## Which of the crystals of two elements has the volume per atom I want?

I look for a volume per atom of 27.751 Å³, within 0.300 Å³, among 9 crystals of two elements. The calculations are done with SevenNet-l3i5 in SevenNet 0.13.0, one crystal at a time. For every candidate the mean atomic mass is known in advance, as the following table shows.

```
candidate,structure,mean atomic mass (u)
SnO2,P4_2/mnm,50.24
VC,rock salt,31.48
ZnPt3,Cu3Au type,162.66
Co7Ru,P4/mmm,64.20
NiMo,P4/mmm,77.32
ZrAl,P4/mmm,59.10
NbO2,P4_2/mnm,41.63
TiPd7,Fm-3m,99.10
PtBi2,CdI2 type,204.35
```

Among crystals of two elements, a higher mean atomic mass has mostly gone with a larger volume per atom in earlier results, so I let that steer the search.

1. Starting with ZnPt3, I get 15.243 Å³.
2. That is too low, so I turn to a crystal with a higher mean atomic mass: PtBi2, at 204.35 u. It gives 27.764 Å³.

The result lies within the tolerance of the target, which makes this the crystal I wanted.